This search looks for the biaxial strain in the (0001) plane that brings the volume per atom of YSc2In2N5 (R3m) to 12.70 Å³, with a tolerance of 0.03 Å³, using PBEsol calculations run in VASP. Only the settings -1, 0, +1 and +2 % were available for the runs.

We begin at 0 %, which yields 12.35 Å³.

Because stretching a crystal usually gives it more volume, a result that is too low tells us which side of the range to try next. We therefore choose +1 % and obtain 12.53 Å³.

From a straight line through the latest two values, the target falls at roughly +1.9 %. Running the nearest setting, +2 %, gives 12.70 Å³.

Since this matches the target of 12.70 Å³ within the tolerance, no further runs are needed.